The question was at which thickness of a film with (110) faces the minimum direct gap of MgHgTe2 (I-42d) reached 2.09 eV, within 0.01 eV. We answered it with HSE06 calculations in VASP 6.6.1. The available settings were 6.8, 9.1, 11.4 and 13.7 Å. No others could be used.

The search began at 6.8 Å, which gave 2.25 eV.

The first run sat at the edge of the available settings, and its value came out too high. That left one side to search. 9.1 Å came next and gave 2.21 eV.

We had moved the right way, though not enough. A run at 11.4 Å gave 2.09 eV.

That fell within the tolerance. No further run was needed.